Aim: find among 9 crystals of space group R3m that contain sulfur one whose elastic constant C13 is 31.88 GPa, within 1.00 GPa. Candidates are run one by one with PBE in GPAW 26.7.0.

The table below gives the formation energy of every candidate, taken from earlier calculations.

| candidate | formation energy (eV/atom) |
|---|---|
| Ge4Te3S | -0.11 |
| Al2CS | -0.47 |
| Ga2CS | -0.04 |
| Cu3AgSO | -0.22 |
| Na2Li2SeS | -1.13 |
| MgCdS2 | -1.04 |
| Cu3AuSO | -0.19 |
| NaScTeS | -1.45 |
| KNbS3 | -1.00 |

As a guide: in earlier results for crystals of space group R3m that contain sulfur, a higher formation energy usually came with a higher elastic constant C13. The calculation for KNbS3, the first candidate, gives 24.54 GPa. The value falls short, so we pick Al2CS, with a higher formation energy of -0.47 eV/atom. Result: 31.29 GPa. This crystal is the one sought, and the search ends.